Which of these 13 crystals that contain platinum has a maximum atomic spin moment of 3.0 μB, give or take 0.1 μB? We go through them one by one, computing the maximum atomic spin moment with PBE in SIESTA.

Each candidate's density of states near the Fermi level is already known from earlier calculations, and the table below lists them:

```
candidate	DOS within 0.2 eV of the Fermi level (states/eV per atom)
CoNi2Pt (C2/m)	1.3
Ni3Pt (Fm-3m)	1.7
Fe2Ni3Pt3 (Pmm2)	0.7
Mn2Ni4PdPt (Pmmm)	0.9
Mn4CoNi2Pt (P4mm)	0.5
MnFeNi3Pt3 (P4mm)	0.7
NiPt (I4_1/amd)	1.4
FeNi2Pt (P-3m1)	1.2
Al2CuPtRu2 (P4mm)	0.6
MnFeCo3Pt3 (P4mm)	1.0
Ni5Pt (Cmmm)	1.6
Fe2NiPt3 (P2/m)	0.9
FeNi2Pt (P2/m)	1.1
```

Earlier results for crystals that contain platinum show that a higher density of states near the Fermi level mostly goes with a smaller maximum atomic spin moment, and we use that to pick the next candidate.

Our first pick is NiPt. It comes out at 0.7 μB. The value is too low. The next choice is therefore Fe2Ni3Pt3, which has a lower density of states near the Fermi level of 0.7 states/eV per atom, and its result is 3.2 μB. The value lies above the target. A crystal with a higher density of states near the Fermi level should help, so Fe2NiPt3 (0.9 states/eV per atom) is next, giving 3.0 μB. So this is the crystal we were looking for.